This section searches 13 crystals of two elements for an effective electron mass of 0.546 mₑ ± 0.010 mₑ. Calculations use MS2 in GPAW, one candidate at a time. For each candidate, the minimum direct gap from earlier calculations is listed below.

```
candidate             minimum direct gap (eV)
SiGe (wurtzite)                          1.00
NaCl (rock salt)                         5.96
CdSe (zinc blende)                       0.92
PbTe (rock salt)                         0.65
ZnTe (zinc blende)                       1.61
BP (zinc blende)                         4.22
SiSn (wurtzite)                          0.64
NaI (rock salt)                          4.49
KF (rock salt)                           6.62
TlBr (CsCl type)                         1.93
GaN (zinc blende)                        1.60
Li2Te (antifluorite)                     3.87
NaBr (rock salt)                         5.00
```

Among crystals of two elements, a larger minimum direct gap has mostly gone with a larger effective electron mass in earlier results, and the search uses this. First calculated: ZnTe, with an effective electron mass of 0.104 mₑ. The value is too low. KF, whose minimum direct gap is larger at 6.62 eV, is calculated next and gives 0.543 mₑ. The result matches 0.546 mₑ, so this crystal is the one sought. The search ends after two runs.